To find which of 15 crystals of space group Pmmn reaches a formation energy of -1.5903 eV/atom within 0.1000 eV/atom, the candidates are calculated one after another with MACE 0.3.16 at the MACE-MPA-0 level.

The volume per atom of each candidate is known from earlier calculations and is listed in the following table.

```
candidate  volume per atom (Å³)
ZrHfC2                    12.90
Hf2CN                     12.01
HgTe4S                    31.62
Cd2SeS                    22.28
TiSiGe2O8                  9.49
In3Sn                     27.49
VCu3                      12.60
ZnCu2O3                   10.80
Ni3Sn                     12.93
IrRu                      14.11
HfSnO4                    11.47
HfNbO4                    11.13
CoNiSi4                   13.15
ScAlN2                    10.06
Ni3Si2Ge                  12.10
```

Among crystals of space group Pmmn, earlier results indicate that a larger volume per atom mostly goes together with a higher formation energy, which served as a guide in selecting the next candidate.

Beginning with CoNiSi4, one obtains a formation energy of -0.4455 eV/atom. Too high a result leads next to TiSiGe2O8, whose volume per atom of 9.49 Å³ is smaller, and the calculation gives -2.3568 eV/atom. On a linear estimate from the two latest results, the target corresponds to a volume per atom of roughly 10.96 Å³, so ZnCu2O3 (10.80 Å³), the closest of those left, is calculated next and yields -0.9102 eV/atom. The value lies above the target, which points to a candidate whose volume per atom is smaller. For ScAlN2, with 10.06 Å³, the result is -1.5223 eV/atom. This value matches the target of -1.5903 eV/atom within the tolerance, so this crystal is the one sought.